# Which of the crystals of space group Imm2 has the wanted mean nearest-neighbour distance?

The search covers 9 crystals of space group Imm2, looking for a mean nearest-neighbour distance of 2.26 Å within 0.03 Å. I calculated the mean nearest-neighbour distance for one candidate at a time, with revPBE in SIESTA 5.4.2.

The mean atomic mass of every candidate was known beforehand. Here it is:

```
candidate	mean atomic mass (u)
ZrHfNbN3	67.44
TaNb3P4	72.95
Sn3TeSeS	99.13
Zn3Cd2TeSe4	86.44
SrCaRu2O6	42.58
GaIn2As2P	80.03
GaB2As3	52.68
ScTaNb2Mn2	86.93
Pb3TeSeS	143.37
```

The choice is guided by earlier results for crystals of space group Imm2: in those, a higher mean atomic mass mostly came with a larger mean nearest-neighbour distance.

The search begins with GaIn2As2P. Its mean nearest-neighbour distance is 2.55 Å. Too high, so the next choice is a crystal whose mean atomic mass is lower. That is GaB2As3, at 52.68 u, and it comes out at 2.18 Å. From a linear estimate based on the last two results, a mean atomic mass of about 58.59 u is needed. Among the remaining crystals ZrHfNbN3, at 67.44 u, is nearest to that. It gives 2.25 Å. This crystal is the answer, since its result is within the tolerance of the target.